At which pressure does the isotopically pure lattice thermal conductivity at 300 K of Li2O (antifluorite) reach 36 W/(m K), within 1 W/(m K)? We answer this with PET-MAD-S 1.6 calculations in UPET 0.3.1. We can run the calculation at 0, 3, 6 and 9 GPa, but not at any other setting.

The first run, at 0 GPa, gives 28 W/(m K).

Run one was made at the edge of the available settings. Its value was too low, which leaves settings on one side only. Setting 3 GPa comes next and gives 36 W/(m K).

This is within the tolerance, so the search stops here.